Matching a target density within a set of crystals that contain scandium

We search 13 crystals that contain scandium for a density of 6.14 g/cm³, within 0.20 g/cm³, and calculate the density for one candidate at a time with PBE in VASP. For every candidate, the mean atomic mass is already known. The table shows these values.

| candidate | structure | mean atomic mass (u) |
|---|---|---|
| Lu2Sc3N | P-6m2 | 83.1 |
| ScAl3 | I4/mmm | 31.5 |
| ScSiP | I4/mmm | 34.7 |
| ScGa2N3 | P3m1 | 37.7 |
| Sc2As3Se3 | P-62m | 68.9 |
| Sc4Br | P6/mmm | 51.9 |
| ScCl5 | P6/mmm | 37.0 |
| Na2Sc | I4/mcm | 30.3 |
| Sc2GaN3 | P6mm | 33.6 |
| Sc2GaN3 | P6/mmm | 33.6 |
| Lu3Sc2O | P-6m2 | 105.1 |
| Sc4PbF2 | P6/mmm | 60.7 |
| PrScO | Fmm2 | 67.3 |

Earlier results for crystals that contain scandium show that those with a higher mean atomic mass mostly have a higher density. I use this to guide the choice. We begin the search with Sc4PbF2. Its density comes out as 3.18 g/cm³. With the result below the target, we turn to a higher mean atomic mass. The candidate Lu3Sc2O has a mean atomic mass of 105.1 u and gives 7.37 g/cm³. Because the result is too high, we move to a lower mean atomic mass and choose Lu2Sc3N (83.1 u). Its result is 6.27 g/cm³. That is close enough to 6.14 g/cm³, and the search ends with this crystal.